**WMoSe3S (Pmn2_1): finding the share of Se replaced by Te that gives the wanted lattice parameter b**

To find the share of Se replaced by Te at which the lattice parameter b of WMoSe3S (Pmn2_1) comes to 13.3071 Å (within 0.0500 Å), I ran PET-OMAD-S+D3(BJ) calculations in UPET. Runs were only possible at 0, 33.3, 66.7, 83.3 and 100 %, so the answer is limited to those points.

First try: 83.3 %, which gives 13.1328 Å.

That is too low, and one run doesn't show which way to go, so the second run is at 33.3 %. It gives 12.7514 Å.

Moving that way didn't help, so the run goes to 100 % instead. It gives 13.2846 Å.

Close enough: the result is within tolerance, and three runs were needed in total.

Here are all the runs described above, in the order I made them:

```
share replaced (%)    b (Å)
83.3                13.1328
33.3                12.7514
100                 13.2846
```